The question is which of 14 crystals that contain gallium has a minimum direct gap of 0.72 eV, within 0.05 eV. The minimum direct gap is calculated with WC in SIESTA, one candidate at a time. Values of the formation energy from earlier calculations are available for all candidates and are shown below.

\begin{tabular}{lr}
\hline
candidate & formation energy (eV/atom) \\
\hline
GaN (wurtzite) & -0.768 \\
Ga6AsP5 (C222) & -0.382 \\
ScGaInBN4 (P2/m) & -0.689 \\
ScGa2InSe6 (R3) & -0.765 \\
ScAlGa2O6 (C2/m) & -2.545 \\
Al4GaAsP4 (R3m) & -0.527 \\
ScGaCu2O4 (P-3m1) & -1.956 \\
Al3GaSe6 (R3) & -0.786 \\
Ga5AsP4 (I-4m2) & -0.379 \\
GaAlSb2 (P3m1) & -0.122 \\
GaCuO2 (R-3m) & -1.379 \\
Al3GaOs2 (C2) & -0.442 \\
AlGa6As3P4 (R3m) & -0.389 \\
Ga3CuP2Se2 (P-4m2) & -0.394 \\
\hline
\end{tabular}

The choice is guided by earlier results for crystals that contain gallium, in which the minimum direct gap mostly falls as the formation energy rises.

The calculation for ScGaCu2O4, the first candidate, yields a minimum direct gap of 1.50 eV. Since the result lies above the target, the next candidate should have a higher formation energy. The crystal Al3GaSe6, with -0.786 eV/atom, gives 0.75 eV. This meets the target of 0.72 eV within the tolerance, so this crystal is the match, after two runs.